### The pressure at which KNaFeF4 (I4mm) reaches a given band gap

For KNaFeF4 (I4mm), the band gap should be 0.242 eV, within 0.006 eV. Which pressure gives this? PBEsol calculations in the unnamed plane-wave code are used to find out. The choice of setting is limited to 0, 3, 6, 9 and 12 GPa.

First run: 3 GPa. Result: 0.279 eV. Too high. One point cannot show the direction. We try 9 GPa and get 0.221 eV. Draw a straight line through the last two results. It meets the target near 6.8 GPa. So the next run is at 6 GPa, which gives 0.246 eV. This meets the target 0.242 eV. No further runs are needed.